The task was to find which of 11 films that contain oxygen had an electron affinity of 4.39 eV, within 0.10 eV. The electron affinity was calculated with PBE+D3(BJ) in GPAW 26.7.0 for one candidate at a time. All crystals had first been relaxed with PBE, and these structures were then used for the calculations. From earlier calculations, the band gap of every candidate was already known. These values are listed below.

```
candidate,crystal structure,film,band gap (eV)
GaInO3(0001),R-3,19.1 Å,1.5
SiO2(001),rutile,8.1 Å,2.5
ZnCdO2(11-20),R3m,6.9 Å,0.9
GeSnO4(010),P2_1/c,9.4 Å,1.5
Si2SO3(0001),–,"7 Å, S at the surface",2.9
AlGaO3(100),C2/m,11.8 Å,3.0
InCuO2(11-20),P3m1,3.5 Å,0.9
GeO2(001),P4_2/mnm,4.4 Å,0.6
SnO2(001),rutile,9.7 Å,0.3
SnSiO4(010),Cmmm,13.0 Å,1.3
Al2O3(010),Pnnm,19.4 Å,3.2
```

The choice was guided by earlier results for films that contain oxygen, in which a larger band gap was mostly found together with a smaller electron affinity.

The search began with SnSiO4(010). Its electron affinity came out as 5.87 eV.

Since the result was above the target, I moved to a larger band gap and took Si2SO3(0001) (2.9 eV). This gave 3.88 eV.

From a straight line through the last two results, the target corresponded to a band gap of about 2.5 eV. Among the candidates left, SiO2(001) was nearest at 2.5 eV. Its result was 4.32 eV.

The result for SiO2(001) was 4.32 eV, which met the target of 4.39 eV. The search took three runs.